Search over pressure for a target lattice parameter a of TaVCo6 (P-6m2)

The aim is a lattice parameter a of 4.996 Å for TaVCo6 (P-6m2), within 0.003 Å, and the pressure needed for it is determined by calculation (PBEsol, VASP). Runs are possible at 0, 4, 8 and 12 GPa and at no other settings.

A first run was made at 0 GPa, giving 5.020 Å. The value obtained so far is too high. Since pressure usually shortens the lattice parameters, the next run is made with 4 GPa, which gives 4.996 Å. The result lies within the tolerance of the target, and no further runs are made. In total, two runs were required.